# Identifying which of the crystals of space group P1 meets a set longitudinal speed of sound

Among 12 crystals of space group P1, a crystal with a longitudinal speed of sound of 6.07 km/s, within 0.20 km/s, was sought. Candidates were calculated one after another using MACE-MPA-0+D3(BJ) in MACE.

For each candidate, volume per atom was available from earlier calculations and is shown here.

| candidate | volume per atom (Å³) |
|---|---|
| Be2SiGeAsP3 | 17.2 |
| Ge2SnS4O2 | 21.2 |
| GaInP6O18 | 12.8 |
| MgZn5Hg2Te4S4 | 25.5 |
| Ge2SnS2O4 | 17.6 |
| InAgTeS | 28.6 |
| Zn4Sn4SbP7 | 23.5 |
| Zn2Ag4Si2S7O | 19.4 |
| NaCa2LiSi2H2O8 | 11.3 |
| Ca2Al7GaO14 | 12.7 |
| ZrSi3Ge2O12 | 13.5 |
| Al5In3O12 | 9.6 |

In earlier results for crystals of space group P1, a lower longitudinal speed of sound was mostly found where the volume per atom was larger. This trend guided the search.

Starting with Ge2SnS2O4, the result was 3.84 km/s. Since the last result fell short of the target, Al5In3O12 was tried next, as its volume per atom of 9.6 Å³ was smaller. It gave 7.69 km/s. A straight line through the last two results put the target at a volume per atom of about 13.0 Å³. Of the remaining candidates, GaInP6O18 came nearest, with 12.8 Å³, and it gave 5.75 km/s. A straight line through the last two results gave about 12.3 Å³ for the volume per atom at the target. The candidate left closest to this was Ca2Al7GaO14, at 12.7 Å³, and it gave 7.44 km/s. The search ended without a match. Based on the results so far and the rule that guided the search, the wanted crystal was expected to have a volume per atom between 12.7 Å³ and 12.8 Å³, but none of the untried candidates fell in that range. The closest result was that of GaInP6O18, at 5.75 km/s.